Selecting from crystals that contain silicon by volume per atom

The target is a volume per atom of 15.05 Å³, with a tolerance of 0.50 Å³. We compute candidates from 8 crystals that contain silicon one after the other, using PBE in the unnamed code. The mean atomic mass is already known for every candidate. The table lists it:

```
candidate   structure  mean atomic mass (u)
Si3S            Im-3m                  29.1
ZrSi3      Cu3Au type                  43.9
TaRh3Si         Pm-3m                 103.6
SiSn5           P-3m1                 103.6
SiGe3            P3m1                  61.5
Si7B               P4                  25.9
Zr2Si3          P-4m2                  53.3
ZrTi2Si2       P6/mmm                  48.6
```

For crystals that contain silicon, earlier results link a higher mean atomic mass with a larger volume per atom in most cases. The next choice relies on this. We begin with TaRh3Si and find 16.57 Å³. Too high. Next comes SiGe3, with a lower mean atomic mass of 61.5 u. We obtain 22.86 Å³. With SiGe3 we move away from the target despite its mean atomic mass. We keep searching. To lower the result, we pick Si3S, whose mean atomic mass is lower at 29.1 u. The calculation gives 16.11 Å³. To lower the result, we pick Si7B, whose mean atomic mass is lower at 25.9 u. The calculation gives 14.99 Å³. This crystal is the one the search looks for, and the search ends after four runs.